The aim is to find the biaxial strain in the (0001) plane at which AlGaIn2O6 (R3) has a volume per atom of 10.31 Å³, to within 0.02 Å³. Each trial setting is calculated with PET-MAD-S 1.6 using UPET 0.3.1. Runs are available at -3, -2, -1 and 0 % and at no other settings.

A first calculation at 0 % returns 10.59 Å³.
The value obtained so far is too high. Since stretching a crystal usually gives it more volume, the next run uses -1 %, which gives 10.46 Å³.
A straight line through the last two runs reaches the target at about -2.2 %. The nearest available setting is -2 %, which gives 10.32 Å³.
This is within the tolerance, so the search is complete.